## Searching crystals that contain germanium for a target density

Target: a density of 5.510 g/cm³, within 0.200 g/cm³. Candidates: 11 crystals that contain germanium. Method: LDA in VASP 6.6.1, one crystal per run.

We already have the mean atomic mass for all candidates, as listed here.

```
candidate    structure  mean atomic mass (u)
Ge2BiSbTe5          Cm                123.78
SiGe9              R3m                 68.18
Ni3RuSi3Ge          R3                 54.25
Si2GeC            P3m1                 35.20
ZnGeN2            R-3m                 41.51
NiPdGe2         P2_1/m                 77.59
Mg2TiGeO6           R3                 26.51
Si3Ge2Sn2C3        R3m                 50.30
SiGeN2O             Cm                 28.95
Si2Ge2SnC         Imm2                 55.36
Si3Ge             R-3m                 39.22
```

We rely on a trend seen earlier for crystals that contain germanium: where the mean atomic mass is higher, the density is mostly higher as well. This helps decide which candidate comes next.

We start with Si3Ge. It gives 3.203 g/cm³.

That is below the target, so the next candidate should have a higher mean atomic mass: NiPdGe2, whose mean atomic mass is 77.59 u. It gives 9.092 g/cm³.

The last two results, joined by a straight line, indicate a mean atomic mass of about 54.25 u. The next candidate is therefore Ni3RuSi3Ge, whose mean atomic mass of 54.25 u is closest, and the calculation gives 7.725 g/cm³.

That is above the target, so the next candidate should have a lower mean atomic mass: ZnGeN2, whose mean atomic mass is 41.51 u. It gives 7.433 g/cm³.

Result of the search: no match. The values computed so far, read against the search rule, place the required mean atomic mass between 39.22 u and 41.51 u. None of the candidates we have not yet tried lies in that range. The value for ZnGeN2, 7.433 g/cm³, was the closest.